The effective electron mass of crystals of space group Pm and how to select by it

We want to find, among 13 crystals of space group Pm, a crystal with an effective electron mass of 0.431 mₑ, allowing 0.030 mₑ either way. The effective electron mass is calculated one candidate after another with PBEsol in SIESTA. The calculations were done on structures relaxed beforehand with a separate method, r2SCAN.

For each candidate, the band gap has been calculated before, and we gather these values in the table below.

| candidate | band gap (eV) |
|---|---|
| MgSiGeSnN4 | 0.8 |
| MgZnCd2Te4 | 1.0 |
| Hf2SiPbO8 | 1.3 |
| Al6Sb5P | 0.6 |
| Y3AlN4 | 1.8 |
| HfSi3Ge2N8 | 2.6 |
| Zn3Cd3Te4Se2 | 0.4 |
| Si3Ge2SnN8 | 2.6 |
| Sc3AlN4 | 0.9 |
| MgZnGa2In2O8 | 1.6 |
| NaLiHf4Bi2O12 | 3.4 |
| TaNb2AsO10 | 1.3 |
| Cd2Ag4GeSnS8 | 0.5 |

Earlier results for crystals of space group Pm show that those with a larger band gap mostly have a larger effective electron mass, and we use this to guide the choice among the candidates.

First we calculate Zn3Cd3Te4Se2 and obtain an effective electron mass of 0.064 mₑ. We are below the target and therefore move to a larger band gap. For MgZnGa2In2O8, at 1.6 eV, we find 0.215 mₑ. Joining the last two results by a straight line, we expect the target near a band gap of 3.3 eV. The closest remaining candidate is NaLiHf4Bi2O12, at 3.4 eV, which yields 0.858 mₑ. Since the result is too high, we choose Y3AlN4, whose band gap of 1.8 eV is smaller. The calculation gives 0.341 mₑ. This is too low, so we turn to a crystal with a larger band gap: HfSi3Ge2N8, whose band gap is 2.6 eV. It gives 0.444 mₑ. We have therefore found the crystal we were looking for, after five runs in total.